Which of 14 crystals that contain selenium has an effective hole mass of 0.28 mₑ, within 0.04 mₑ, is determined by calculating the effective hole mass of one candidate at a time with PBE+rVV10L in VASP 6.6.1. Before these calculations, all structures were relaxed with PBE+D3(BJ).

The table below lists the minimum direct gap of each candidate, taken from earlier calculations.

```
candidate	minimum direct gap (eV)
WSeS (R3m)	1.8
Mo4Te2Se5S (Pm)	1.0
Ga3InSe4 (P3m1)	0.5
Al4Se3S (P3m1)	2.2
Hf2Se3S (Cm)	0.4
WMoTe2Se2 (P3m1)	1.2
GaIn3Se3S (P3m1)	0.4
Se5O (C2)	1.1
Se5S (C2)	0.7
Ga4TeSe3 (P3m1)	0.4
TeSe5 (C2)	0.4
MoSe2 (P6_3/mmc)	1.5
Bi3SbTe3Se3 (Pm)	0.3
Sc3SbTe3Se3 (Pm)	0.9
```

Earlier results for crystals that contain selenium show that those with a larger minimum direct gap mostly have a larger effective hole mass. This guides the choice of candidates.

The search begins with WMoTe2Se2, which gives 1.03 mₑ. The result is too high. The next candidate therefore has a smaller minimum direct gap: Bi3SbTe3Se3, at 0.3 eV, which gives 0.10 mₑ. From the last two results, a linear estimate locates the target at a minimum direct gap of about 0.5 eV. Ga3InSe4, at 0.5 eV, is the closest candidate left and gives 0.16 mₑ. A linear estimate from the last two results puts the target near a minimum direct gap of 0.9 eV. The nearest remaining candidate is Sc3SbTe3Se3 (0.9 eV), which yields 0.33 mₑ. The last two results, taken on a straight line, reach the target at a minimum direct gap of approximately 0.8 eV. The candidate closest to this value is Se5S (0.7 eV), for which the result is 0.29 mₑ. With this result the target of 0.28 mₑ is met within the tolerance, and the search among the crystals ends here.